**Search over biaxial strain in its plane for a target band gap in ZnCdCl4 (single layer)**

Task: find the biaxial strain in its plane at which the band gap of ZnCdCl4 (single layer) reaches 3.911 eV, within 0.020 eV. Calculations use PBE in VASP. The available settings are limited to 0, +1.2, +2.4 and +3.6 %, and no runs are possible in between.

Run 1 at +1.2 %: 3.956 eV. Since the value is too high and one run does not show the trend, the next run is at 0 %. Result: 4.018 eV. Fitting a straight line to the last two results puts the target near +2.1 %. A run at +2.4 %, the nearest available setting, yields 3.880 eV. The target of 3.911 eV lies between the results for +1.2 % and +2.4 %, which are neighbouring settings, but neither result falls within tolerance. The closest is +2.4 %, at 3.880 eV. Linear interpolation between the two reaches the target at about +1.9 %. The search ends without a matching setting.